Finding the biaxial strain in the (0001) plane that gives ReW3Se4S4 (P3m1) its target in-plane stress

We want the biaxial strain in the (0001) plane at which the in-plane stress of ReW3Se4S4 (P3m1) comes to 1.81 GPa, give or take 0.40 GPa. Calculations with PBE+D3(BJ) in GPAW 26.7.0 should tell us. We can run the calculations at -2, -1, +1 and +2 % and at no other settings.

The first run, at -1 %, gives -2.29 GPa. So far the result is too low. We know that more stretching needs more tensile stress, so that points to +2 % as the next setting. It gives 3.69 GPa.

From the last two runs, a linear estimate lands at about +1.1 %. The closest setting we can use is +1 %. Result: 1.98 GPa. Good enough: it is inside the tolerance band around 1.81 GPa, so no further runs are needed.